The goal is to find, among 13 crystals of space group I4mm, a crystal with an electronic permittivity of 5.36. A deviation of 0.20 is accepted. The electronic permittivity of each candidate is computed separately with r2SCAN in the unnamed code.

Earlier calculations give the band gap for every candidate. The following table lists them.

```
candidate,band gap (eV)
Ac4Br3ClO4,4.8
Cs2PtCl5F,2.3
BaCa3Cl4F4,6.1
Th4SeS3O4,1.5
BaPb3O4,2.3
Th4Se3SO4,1.3
Ba4I2BrClF4,5.0
Cs2PtClF5,2.9
Ac4BrCl3O4,4.9
HfTiPb2O6,2.6
ZrTiPb2O6,2.6
Cs4Ca4SbAs2P,2.0
ZrTiN2O,1.4
```

Among crystals of space group I4mm, a larger band gap mostly goes with a lower electronic permittivity. The search uses this rule to choose the next candidate.

1. We start with Ba4I2BrClF4. The calculation gives 3.14.
2. The result falls short of the target. So we choose Cs2PtClF5, whose band gap is smaller at 2.9 eV. Its result is 2.41.
3. The result for Cs2PtClF5 runs against the rule. Clearly band gap is not the only factor. Since the result is below the target, a crystal with a smaller band gap is chosen next. This is Th4Se3SO4, whose band gap is 1.3 eV, and it gives 7.30.
4. The target is estimated at a band gap of about 1.9 eV by a straight line through the last two points, and Cs4Ca4SbAs2P, with 2.0 eV, is the closest remaining choice. It gives 5.41.

This crystal fulfils the target of 5.36. The search is complete.